The search looks among 9 crystals of space group Cmmm for one with a volume per atom of 14.309 Å³, within 0.400 Å³. Each candidate is calculated in turn with MACE-MPA-0 in MACE 0.3.16.

For all candidates, the mean atomic mass is known in advance. The values are as follows.

```json
[
  {"candidate": "Pb6Te4SeS", "mean atomic mass (u)": 155.39},
  {"candidate": "Al7Cu", "mean atomic mass (u)": 31.55},
  {"candidate": "LaAl2", "mean atomic mass (u)": 64.29},
  {"candidate": "MoSi", "mean atomic mass (u)": 62.02},
  {"candidate": "ZrHf2N", "mean atomic mass (u)": 115.55},
  {"candidate": "RuPbS4", "mean atomic mass (u)": 72.75},
  {"candidate": "Ba2CaSn3O9", "mean atomic mass (u)": 54.32},
  {"candidate": "InFe5", "mean atomic mass (u)": 65.67},
  {"candidate": "HfNb3O8", "mean atomic mass (u)": 48.77}
]
```

Earlier results for crystals of space group Cmmm suggest a rule. A higher mean atomic mass mostly comes with a larger volume per atom. Candidates were chosen with this in mind.

Pb6Te4SeS is calculated first. Its volume per atom comes out as 33.294 Å³. The value is too high. The search moves to a lower mean atomic mass. HfNb3O8, with 48.77 u, gives 12.414 Å³. By a linear estimate, the target lies at a mean atomic mass of about 58.45 u. The nearest candidate left is MoSi (62.02 u). It gives 14.242 Å³. This crystal is therefore the one sought.